For Sn2TeSe (R-3m), the pressure is varied until the mean nearest-neighbour distance reaches 2.9287 Å within 0.0050 Å. Each run is a PBEsol calculation in VASP. The data set covers 0, 1.5, 3 and 6 GPa and no intermediate settings.

At 0 GPa, the starting run gives 3.0244 Å. It is known that pressure usually brings the atoms closer together. With the current value too high, the next setting is 3 GPa, and it gives 2.9708 Å. A straight line through the last two runs reaches the target at about 5.4 GPa. The nearest available setting is 6 GPa, which gives 2.9281 Å. That result is close enough to 2.9287 Å, and the search stops after three runs.